For HfSn3O8 (I-42m), the question is which pressure brings the minimum direct gap to 2.190 eV within 0.020 eV. Calculations with optB88-vdW in CP2K were used to find out. Prior to the calculations reported here, each structure was relaxed with r2SCAN. Only a fixed set of settings was available for the calculations, namely 0, 2.5, 5, 7.5 and 10 GPa, so the answer has to be one of these.

Starting at 0 GPa gives a value of 2.013 eV.

The first run used the setting at one end of the available range, and the value it gave was too low. This meant that only the settings on one side of it were left to try, so the next run used 2.5 GPa, which gave 2.106 eV.

A linear estimate based on the last two runs gives about 4.8 GPa. The nearest available setting is 5 GPa, and there the result is 2.197 eV.

As this falls within the tolerance, no further runs were needed.